The goal is to find, among 12 crystals of 5 elements, a crystal with a degree of spin polarisation near the Fermi level of 81.7 %. A deviation of 4.0 % is accepted. The degree of spin polarisation near the Fermi level of each candidate is computed separately with PBEsol in VASP.

Earlier calculations provide one mean nearest-neighbour distance per candidate. The table lists these values.

| candidate | structure | mean nearest-neighbour distance (Å) |
|---|---|---|
| BaSrZrVO6 | F-43m | 2.123 |
| Ba2Fe2H2Se2O | I4/mmm | 2.428 |
| SrCaHfRuO6 | I-4 | 2.088 |
| Al5CoCuIrRu2 | Pm | 2.514 |
| SrCaTaRuO6 | F-43m | 2.131 |
| Ti2MnAl2FePd2 | P-4m2 | 2.588 |
| SrCaTaFeO6 | F-43m | 2.129 |
| SrCaRuSnO6 | P4mm | 2.102 |
| SrCaFeBiO6 | F-43m | 2.090 |
| KLaHfFeO6 | F-43m | 2.058 |
| SrCaZrVO6 | F-43m | 2.094 |
| CeCu2BiSe2O2 | P4mm | 2.400 |

Earlier results for crystals of 5 elements show that those with a larger mean nearest-neighbour distance mostly have a lower degree of spin polarisation near the Fermi level. This trend guides the choice of candidates. The first candidate is Al5CoCuIrRu2. Its degree of spin polarisation near the Fermi level comes out as 1.4 %. The value is below the target. The next candidate needs a smaller mean nearest-neighbour distance. SrCaRuSnO6 has 2.102 Å and gives 7.2 %. Too low, so we move to a smaller mean nearest-neighbour distance. The candidate is SrCaHfRuO6, at 2.088 Å. The calculation yields 96.1 %. The result exceeds the target. So we choose SrCaZrVO6, whose mean nearest-neighbour distance is larger at 2.094 Å. Its result is 83.5 %. The tolerance is met by this crystal. The search took four runs in total.